Target: a volume per atom of 15.17 Å³ within 0.04 Å³ for ZrInCu2 (Heusler). Variable: pressure. Calculations: LDA, GPAW. Restriction: the setting is limited to 0, 2, 4, 6 and 8 GPa.

Run 1 (0 GPa): 15.40 Å³. Result so far: too high. Known relation: pressure lowers the volume per atom. Next setting accordingly: 4 GPa. Value: 15.00 Å³. By a straight line through the last two points, the target lies at about 2.3 GPa. Next run at 2 GPa, the nearest possible setting, gives 15.19 Å³. 15.19 Å³ at 2 GPa is within the tolerance. Search finished after three runs.

Each run described above appears below, listed in the order it was made.

| pressure (GPa) | volume per atom (Å³) |
|---|---|
| 0 | 15.40 |
| 4 | 15.00 |
| 2 | 15.19 |